This section finds the thickness of a film with (001) faces that gives NiSi (P2_13) a mean nearest-neighbour distance of 2.2711 Å. The tolerance is 0.0020 Å. PBEsol calculations in VASP are used. Calculations can be done at 4.5, 6.7, 8.9 and 11.2 Å only.

The first run, at 8.9 Å, gives 2.3098 Å.

This lies above the target. A second setting, 6.7 Å, is tried to find the direction. The result is 2.2992 Å.

That moved toward the target but fell short. At 4.5 Å, further on, the result is 2.2724 Å.

The target is met within the tolerance, and the search is complete.